**Finding the biaxial strain in the (001) plane that gives Co3Cu3Pt2 (P4mm) a chosen volume per atom**

For Co3Cu3Pt2 (P4mm) I look for the biaxial strain in the (001) plane at which the volume per atom comes to 12.26 Å³, within 0.01 Å³, using SevenNet-l3i5 calculations in SevenNet. My calculations are limited to the following settings: -3, -2, -1 and 0 %.

At 0 % I obtain 12.40 Å³.

The current result is too high. I use the fact that stretching a crystal usually gives it more volume, so -1 % is the natural next step. It gives 12.33 Å³.

If the value changed linearly, the target would be reached at about -2.0 %. The closest available setting is -2 %. It gives 12.26 Å³.

That is within the tolerance, so I stop here.